Going through crystals that contain selenium to hit a chosen maximum zone-centre phonon frequency without LO shift

Which of these 13 crystals that contain selenium has a maximum zone-centre phonon frequency without LO shift of 282.87 cm⁻¹, within 10.00 cm⁻¹? We find out by calculating maximum zone-centre phonon frequency without LO shift for one candidate after another with PBE in the unnamed code.

From earlier calculations we already know the mean nearest-neighbour distance for every candidate. The table lists them.

```
candidate,mean nearest-neighbour distance (Å)
HgSn2Te2Se (P3m1),3.064
Zn4Te2SeS (Cm),2.479
NaLuSeS (I4_1md),2.732
GeSb2Te3Se (Imm2),2.798
Zn2Hg2SeS3 (P3m1),2.450
MgZnSe2 (R3m),2.510
CdHg3SeS3 (Amm2),2.595
MgZrSeC (P3m1),2.215
CdPb2TeSe2 (Immm),3.023
Ge4SeS7 (R3m),2.447
SnPb2Te2Se (P-3m1),3.163
Ba3SiSe (P3m1),3.285
AlCuSiSe4 (I-4),2.357
```

For crystals that contain selenium, a larger mean nearest-neighbour distance has mostly gone with a lower maximum zone-centre phonon frequency without LO shift in earlier results, so that's a useful guide here.

First up is SnPb2Te2Se: 132.07 cm⁻¹. Since the result is below the target, we pick GeSb2Te3Se with its smaller mean nearest-neighbour distance of 2.798 Å. That gives 201.00 cm⁻¹. The linear estimate from the last two results says mean nearest-neighbour distance should be about 2.364 Å. We take AlCuSiSe4, with 2.357 Å, the closest left, and get 398.04 cm⁻¹. Fitting a straight line through the last two results, we'd want a mean nearest-neighbour distance of roughly 2.615 Å. CdHg3SeS3 comes closest among the rest at 2.595 Å. It gives 260.43 cm⁻¹. A linear estimate from the last two runs points to a mean nearest-neighbour distance of around 2.556 Å. So next is MgZnSe2, at 2.510 Å, and the result is 281.45 cm⁻¹. That's within the tolerance of the target, so we have found our crystal.